**Biaxial strain in the (0001) plane as a control of the density in ZnAl3GaCdO8 (R3m)**

This section locates, by PBEsol calculations in the unnamed plane-wave code, the biaxial strain in the (0001) plane for which the density of ZnAl3GaCdO8 (R3m) equals 5.32 g/cm³ within 0.01 g/cm³. Calculations are available only at -1.5, -0.75, 0, +0.75 and +1.5 %.

The first run, at 0 %, gives 5.29 g/cm³. It is known that stretching a crystal usually lowers its density. As the result was too low, the search moved to -0.75 % and obtained 5.34 g/cm³. Neither -0.75 % nor 0 % reaches 5.32 g/cm³ within the tolerance, although the two neighbouring settings bracket it. A linear fit through both results gives about -0.45 %. The best available setting is -0.75 %, with 5.34 g/cm³.